Identification of a crystal with a target volume per atom among crystals of space group C2/c

Calculations with PBE+U in VASP are used to search 16 crystals of space group C2/c for one with a volume per atom of 13.82 Å³, within 0.50 Å³. Only one candidate is calculated at a time. The mean atomic mass of each candidate is already known and is listed below.

| candidate | mean atomic mass (u) |
|---|---|
| NaVGeO5 | 28.32 |
| LuNiCuO4 | 51.60 |
| FeCuMo2O8 | 36.61 |
| Li4MnCrO6 | 19.22 |
| VMnAg4O6 | 52.78 |
| V2TlPbF9 | 52.65 |
| Co2SeO4F2 | 33.20 |
| CaMnInF7 | 34.28 |
| K3FeAs2O8 | 32.21 |
| SrVSiO5 | 30.83 |
| Na2Mn3WO8 | 37.33 |
| Gd4S3Br6 | 92.66 |
| MnB2O4 | 20.08 |
| CaCoSi2O6 | 25.12 |
| GdPd4As6 | 93.86 |
| VMnF5 | 28.70 |

Earlier results for crystals of space group C2/c show a tendency for a higher mean atomic mass to go with a larger volume per atom, and this tendency guides the search.

The search is begun with NaVGeO5, for which 12.10 Å³ is obtained. As the result is too low, FeCuMo2O8 is taken next, its mean atomic mass of 36.61 u being higher. The calculation gives 11.16 Å³. The outcome for FeCuMo2O8 moves away from the target, so the mean atomic mass is seen to be an imperfect guide. The search is continued with the remaining candidates. A value below the target calls for a crystal with a higher mean atomic mass. The choice falls on LuNiCuO4 (51.60 u), which yields 10.73 Å³. The result for LuNiCuO4 has moved away from the target, contrary to the rule of thumb, so the mean atomic mass is evidently not all that matters. The search is nevertheless continued. Since the result falls short of the target, the next candidate should have a higher mean atomic mass. VMnAg4O6 is chosen (52.78 u), and 13.72 Å³ is obtained. This crystal is therefore the one sought, and the search is ended.